The elastic constant C44 is to be 114.6 GPa, within 7.0 GPa, for one of 8 crystals of space group Pm-3m. Candidates are calculated singly with LDA, using VASP.

The candidates and their volumes per atom, as found in earlier calculations, are given in the table.

```
candidate  volume per atom (Å³)
YIn3N4                     12.8
Ti3InN4                    10.0
YGa3N4                     10.8
YAl3N4                     10.1
Fe3RhN                     10.1
Al3InN4                     9.4
HfAg3C                     15.4
MgZn3Se4                   18.3
```

We are guided by earlier results for crystals of space group Pm-3m: where the volume per atom is larger, the elastic constant C44 is mostly lower.

Starting with YAl3N4, the calculated elastic constant C44 is 202.2 GPa.

Too high. We therefore take YIn3N4, whose volume per atom is larger (12.8 Å³), and obtain 119.4 GPa.

We have found the crystal matching 114.6 GPa, after two runs.